# Selection from crystals of space group C2 that contain phosphorus by effective electron mass

The aim is to find, among 11 crystals of space group C2 that contain phosphorus, one with an effective electron mass of 0.13 mₑ, within 0.01 mₑ. Candidates are calculated one by one with r2SCAN in VASP.

Candidates and their band gap, from prior calculations:

```
candidate,band gap (eV)
In5As3P2,0.45
Cd4P6ICl,1.46
Al3GaIn6P10,1.66
Al8Ga2SbAs5P4,1.52
In5As2P3,0.64
Zn4SiSn3P8,1.46
Zn2Ge2As3P,0.89
Zn2Sn2As3P,0.53
Cd2Ge2AsP3,0.93
Cd2As3P,0.74
Mg2Ge2SbAs2P,1.08
```

Earlier results for crystals of space group C2 that contain phosphorus show that those with a larger band gap mostly have a larger effective electron mass. This guides the choice.

The first candidate is Al3GaIn6P10, with a calculated effective electron mass of 0.16 mₑ. Too high. The next choice is Cd4P6ICl, whose band gap is smaller at 1.46 eV. It yields 0.33 mₑ. With Cd4P6ICl, the result went the wrong way, so the band gap is not all that counts. The search goes on from here. To bring the value down, Cd2Ge2AsP3 is taken next, with a smaller band gap of 0.93 eV. It gives 0.08 mₑ. Joining the last two results by a straight line, the target corresponds to a band gap near 1.04 eV. Next is Mg2Ge2SbAs2P, at 1.08 eV, giving 0.13 mₑ. This crystal meets the criterion, so no further candidates are checked.